Candidates: 11 crystals that contain hafnium. The formation energy of each is calculated in turn with r2SCAN in VASP until one reaches -2.74 eV/atom within 0.10 eV/atom.

Known mean nearest-neighbour distances of the candidates, from earlier calculations, are as follows.

```
candidate	structure	mean nearest-neighbour distance (Å)
HfTiSi2O8	P2	1.808
Hf3TiN4	Pm-3m	2.230
HfTi2MoSi8	Pm	2.503
Hf2TiPb3O9	P4/mmm	2.170
HfSnS4	P-4m2	2.547
Hf2TaNbC4	C2/m	2.257
Zr4HfNbN6	Cm	2.248
KLaHf2O6	I-42m	2.180
HfTiBr6	Fm-3m	2.601
HfTa2Nb2Si5	R3m	2.568
MgHf4ZnI2N6	I4/mmm	2.278
```

Earlier results for crystals that contain hafnium show that a larger mean nearest-neighbour distance mostly goes with a higher formation energy. This guides the choice among crystals that contain hafnium.

The search starts with HfTa2Nb2Si5, which gives -0.23 eV/atom. To bring the value down, a crystal with a smaller mean nearest-neighbour distance is taken: Hf2TiPb3O9, at 2.170 Å. Its result is -2.73 eV/atom. This crystal meets the target of -2.74 eV/atom within tolerance. The search ends after two runs.